For Bi2Te2Se (single layer), the biaxial strain in its plane is sought at which the minimum direct gap comes to 1.18 eV (within 0.01 eV). Calculations with PBE+rVV10L in VASP were used for this. Apart from -0.75, 0, +0.75 and +1.5 %, no settings are accessible to the runs.

The initial run was done at 0 % and yields 1.20 eV. The value is above the target. Since a single run does not show which way to go, a second one was made at -0.75 %, giving 1.24 eV. The last step went the wrong way, so +0.75 %, on the other side, is tried next. It gives 1.15 eV. The closest result is 1.20 eV, obtained with 0 %, and it is still outside the tolerance. The target of 1.18 eV lies between the results for 0 % and +0.75 %, which are neighbouring settings, so no further setting can be tried. Linear interpolation gives about +0.30 % as the point where the target would be reached.